### Reaching a chosen formation energy in TiCoGe (P-62m) by adjusting the share of Ge replaced by Si

The target is a formation energy of -0.7324 eV/atom (within 0.0100 eV/atom) for TiCoGe (P-62m). Calculations with PBE in Quantum ESPRESSO 7.5 locate the required share of Ge replaced by Si. Within this study, simulations are restricted to 0, 33.3, 66.7 and 100 %.

Starting from 100 %, the result is -0.7879 eV/atom.
With the first run at an extreme setting falling short of the target, the search continues only toward the remaining side. At 33.3 %, the value is -0.6548 eV/atom.
Following a straight line through the latest pair of runs points to roughly 72 %. The calculation at 66.7 % returns -0.7292 eV/atom.
Agreement with the target of -0.7324 eV/atom is within the tolerance, which concludes the search after three runs.